# Determination of the share of Ge replaced by C that yields a target formation energy in Si7Ge3Sn2 (Cm)

For Si7Ge3Sn2 (Cm), the share of Ge replaced by C is sought at which the formation energy comes to 0.439 eV/atom, with a tolerance of 0.002 eV/atom. The runs are PBE calculations performed in GPAW. Calculations can be carried out only at 0, 33.3, 66.7 and 100 %.

The initial run is made at 33.3 % and yields 0.260 eV/atom. The first result lies below the target, but the direction in which to proceed cannot be inferred from one run. At 0 %, the value is 0.087 eV/atom. Linear estimation from the last two results places the target near 68 %. The closest setting available is 66.7 %, where the value is 0.434 eV/atom. Since the last step moved towards the target without reaching it, the setting is advanced further, to 100 %, where the value is 0.440 eV/atom. The target, 0.439 eV/atom, is thus reached within the tolerance after four runs.